Among 9 crystals of space group P2/m that contain oxygen, the aim was a band gap of 1.2 eV to within 0.1 eV. Each candidate was calculated in turn with RPBE in GPAW. Structural relaxation had been done separately, with PBEsol. The mean atomic mass was already known for each candidate and is listed below.

\begin{tabular}{lr}
\hline
candidate & mean atomic mass (u) \\
\hline
SiGe2SnO8 & 35.0 \\
Si3SnO8 & 27.6 \\
WGe4PbO8 & 57.8 \\
HfSi3O8 & 32.6 \\
WSiGe4O8 & 45.0 \\
ZrWGe4O8 & 49.5 \\
WGe4SnO8 & 51.5 \\
ZrSi3O8 & 25.3 \\
ReWMoO9 & 50.8 \\
\hline
\end{tabular}

Among crystals of space group P2/m that contain oxygen, earlier results had shown that the band gap was mostly smaller where the mean atomic mass was higher. We used this to pick candidates.

We started with WGe4PbO8, which gave 0.0 eV.

This was too low, so the next candidate had a lower mean atomic mass: WSiGe4O8, at 45.0 u. It gave 0.0 eV.

The value fell short of the target, so we moved to a lower mean atomic mass and took HfSi3O8 (32.6 u), which gave 1.9 eV.

A straight line through the last two results put the target at a mean atomic mass of about 37.2 u. Of those left, SiGe2SnO8 came nearest, at 35.0 u, and gave 1.8 eV.

The search closed after four runs without a result. Judged by the values obtained and the rule guiding the search, the mean atomic mass sought lay between 35.0 u and 45.0 u. None of the candidates not yet computed fell within those limits. The closest value was 1.8 eV, for SiGe2SnO8.